This search concerned the biaxial strain in the (001) plane needed for Al2In3As5 (Cm) to reach a density of 4.72 g/cm³, within 0.01 g/cm³. The density was calculated with SevenNet-0, using SevenNet 0.13.0. The calculations were restricted to the settings -1.5, -0.75, 0, +0.75 and +1.5 %, and no other values were accessible.

At 0 %, the first run gave 4.75 g/cm³. Because stretching a crystal usually lowers its density, and the value obtained so far was too high, the appropriate next setting was +1.5 %. It gave 4.68 g/cm³.

A straight line through the last two runs reached the target at about +0.64 %. The nearest available setting was +0.75 %, which gave 4.72 g/cm³. The search was therefore finished, having reached 4.72 g/cm³ within the tolerance.

The complete sequence of runs is summarised in the table that follows.

```
strain (%)  density (g/cm³)
0                      4.75
1.5                    4.68
0.75                   4.72
```